This brief searches 13 crystals that contain tantalum for a shear modulus of 118 GPa within 5 GPa. Candidates are calculated one by one with PET-OMAD-S in UPET 0.3.1. For each candidate, the formation energy from earlier calculations is as follows.

| candidate | structure | formation energy (eV/atom) |
|---|---|---|
| TaMo5 | P2/m | -0.050 |
| TaSi2 | P6/mmm | -0.059 |
| Ta3Nb3PN5 | C2 | -1.097 |
| TaNb3BiAsP2 | Pm | -0.574 |
| TiTaNbN3 | P3m1 | -1.432 |
| ZrTaSi2 | Pmc2_1 | -0.768 |
| Ta2Mo | CdI2 type | -0.103 |
| Ta2Si3Ge | Amm2 | -0.415 |
| Sc2Ta2AlGa3Si4 | C2 | -0.361 |
| Ta2V2CN3 | P-6m2 | -1.000 |
| TiTaAlW | F-43m | -0.090 |
| Ta2PtW | Ama2 | -0.297 |
| TaVMo2C4 | R3m | -0.256 |

Among crystals that contain tantalum, a higher formation energy has mostly gone with a lower shear modulus in earlier results. The choice follows this. The first candidate is Sc2Ta2AlGa3Si4, with a shear modulus of 44 GPa. As the value is below the target, Ta3Nb3PN5 is chosen next for its lower formation energy of -1.097 eV/atom. It yields 171 GPa. A straight line through the last two results puts the target at a formation energy of about -0.790 eV/atom. Of those left, ZrTaSi2 comes nearest (-0.768 eV/atom) and gives 98 GPa. Drawing a straight line through the last two points gives a formation energy of roughly -0.858 eV/atom. Nearest among the rest is Ta2V2CN3 (-1.000 eV/atom), yielding 161 GPa. Search closed without a match. On the results so far and the rule guiding the search, the wanted crystal should have a formation energy between -1.000 eV/atom and -0.768 eV/atom, but none of the untried candidates falls within that range. The nearest result was that of ZrTaSi2, at 98 GPa.